The task is to find the thickness of a film with (11-20) faces at which AlGa2P3 (P3m1) has an ionisation energy of 5.514 eV, within 0.006 eV. The runs use PBE in VASP. Only the following settings are available: 3.9, 5.8, 7.8 and 9.7 Å.

Run one is made at 5.8 Å and gives 5.526 eV.
One run cannot tell which way lowers the value, so the next is at 9.7 Å. It gives 5.461 eV.
The runs at 5.8 Å and 9.7 Å bracket the target. A run at 7.8 Å, between them, gives 5.511 eV.
That result is close enough to the target of 5.514 eV, and the search stops after three runs.